### Which of the crystals that contain chlorine has the wanted band gap

Here the question is which of 10 crystals that contain chlorine gives a band gap of 6.1 eV. A deviation of 0.2 eV is allowed. The band gap is calculated candidate by candidate, using mBJ in VASP. Before these calculations, the structures were relaxed. The method for that step was PBEsol. The table below shows the known mean atomic mass of each candidate.

| candidate | mean atomic mass (u) |
|---|---|
| K3Ca2Cl7 (I4/mmm) | 37 |
| CsCdCl3 (cubic perovskite) | 70 |
| Cs4IClF2 (P4/m) | 91 |
| Rb3Ca2Cl7 (I4/mmm) | 49 |
| Cu3TeS3Cl (R3m) | 56 |
| Na3Ca2Cl7 (I4/mmm) | 33 |
| YClO (P4/nmm) | 47 |
| Na2ICl (P4/mmm) | 52 |
| Cs2InAgCl6 (Fm-3m) | 70 |
| Na2AlH4ClO4 (P4/nmm) | 15 |

Among crystals that contain chlorine, a higher mean atomic mass mostly goes with a smaller band gap. Earlier results show this. We use it to pick the next candidate.

The first candidate is Na3Ca2Cl7. Its band gap comes out at 6.4 eV. Too high. The next candidate needs a higher mean atomic mass. That is K3Ca2Cl7, at 37 u. Its result is 6.7 eV. The result for K3Ca2Cl7 moved away from the target. This goes against the rule of thumb. So the mean atomic mass is not all that counts. The search goes on. Being too high, the value calls for a higher mean atomic mass. For YClO, with 47 u, the result is 6.2 eV. This crystal meets the target of 6.1 eV. The search is complete.